The study seeks the pressure at which CsPbBr3 (cubic perovskite) has a lattice parameter a of 5.9614 Å, within 0.0090 Å. We run PET-OMat-S in UPET to find it. Runs are available at 0, 0.5, 1 and 2 GPa and at no other setting.

A first calculation at 0 GPa gives 6.0061 Å.

With the value too high, the study turns to the side that the physics favours, because pressure usually shortens the lattice parameters. It runs 0.5 GPa and obtains 5.9554 Å. That meets the target of 5.9614 Å: 0.5 GPa gives 5.9554 Å, and the search ends after two runs.